Tuning the density of ZrB2 (P6/mmm) by means of the share of Zr replaced by V

For ZrB2 (P6/mmm), we look for the share of Zr replaced by V giving a density of 5.587 g/cm³, accepting results within 0.050 g/cm³. The calculations use PET-OMAD-S in UPET. Calculations can be carried out only at 0, 33.3, 66.7 and 100 %, so any answer is restricted to these settings.

The first run, at 0 %, gives 6.198 g/cm³.

The first run used a setting at the end of the available range, and its result was too high. Only settings on one side therefore remain, and the next to try is 33.3 %, which gives 5.891 g/cm³.

A linear estimate from the last two results puts the target at roughly 66 %, so the next run is at 66.7 %. It gives 5.571 g/cm³.

As this falls within the tolerance, the search is complete after three runs.